I want the maximum zone-centre phonon frequency without LO shift of Sr2MgWO6 (I4/m) to come to 912 cm⁻¹, within 5 cm⁻¹, and I search for the pressure that achieves this with PBE calculations in VASP. You can choose among 0, 5, 10 and 20 GPa, since these are the settings at which runs can be done.

The first calculation is at 0 GPa. It gives 812 cm⁻¹.

Too low on the first run, at a setting that cannot be pushed further: so the remaining candidates all lie on one side. The next run uses 10 GPa and gives 868 cm⁻¹.

A straight line through the last two runs reaches the target at about 17.9 GPa. The nearest setting available is 20 GPa, and it gives 914 cm⁻¹.

Close enough: the search finishes here, after three runs in total.